## Screening crystals of space group P-4m2 that contain germanium by Young's modulus

Our target is a Young's modulus of 146.02 GPa, within 7.00 GPa, among 12 crystals of space group P-4m2 that contain germanium. The Young's modulus is calculated one crystal at a time with PBEsol in VASP 6.6.1.

From earlier calculations we already know the formation energy of each candidate:

| candidate | formation energy (eV/atom) |
|---|---|
| Ge3Pb | 0.192 |
| GeSn2Pb | 0.145 |
| Si7Ge8Sn | 0.040 |
| SiGe3 | 0.009 |
| Ge3Sn | 0.041 |
| LiAgGeN2 | 0.106 |
| ZrHfGe2O8 | −2.584 |
| Hf2SiGeS2 | −1.215 |
| Nb2Co2SiGe | −0.643 |
| Si3Ge | 0.008 |
| Ti2Pt2SiGe | −0.944 |
| SiGeSn6 | 0.069 |

Among crystals of space group P-4m2 that contain germanium, a higher formation energy mostly goes with a lower Young's modulus, according to earlier results. That helps us pick the next candidate.

Starting with GeSn2Pb, we get 49.85 GPa. Too low, so we move to a lower formation energy and try Hf2SiGeS2 (−1.215 eV/atom), which gives 239.67 GPa. A straight line through the last two results puts the target at a formation energy of about −0.544 eV/atom. Of those left, Nb2Co2SiGe comes nearest (−0.643 eV/atom), and it gives 280.69 GPa. For Nb2Co2SiGe, the value went the wrong way despite the rule of thumb. Clearly the formation energy does not decide everything, and the search continues. Since the result is above the target, we pick SiGeSn6, with a higher formation energy of 0.069 eV/atom. Result: 65.51 GPa. Drawing a straight line through the two latest results, we expect the target near a formation energy of −0.197 eV/atom. We take Si3Ge (0.008 eV/atom) and get 145.14 GPa. This crystal meets the target, and we stop after five runs.